Target elastic constant C11 of GaBP2 (P-4m2) and the corresponding biaxial strain in the (001) plane

An elastic constant C11 of 249.7 GPa, within 0.7 GPa, was sought for GaBP2 (P-4m2) by varying the biaxial strain in the (001) plane. All runs were performed with PBEsol in Quantum ESPRESSO 7.5. Results can be obtained at -1.5, -1, -0.5 and 0 %, and at no other settings.

The calculation at 0 %, the first of the series, gave 235.8 GPa. Since the first run, at the outermost setting, gave too low a value, only one direction was left open. Accordingly, -1 % was examined next, and 243.4 GPa was obtained.

According to a straight line through the two latest results, the target lies at about -1.83 %. At -1.5 %, the nearest possible setting, 249.2 GPa was obtained. As this falls within the tolerance, no further settings were examined.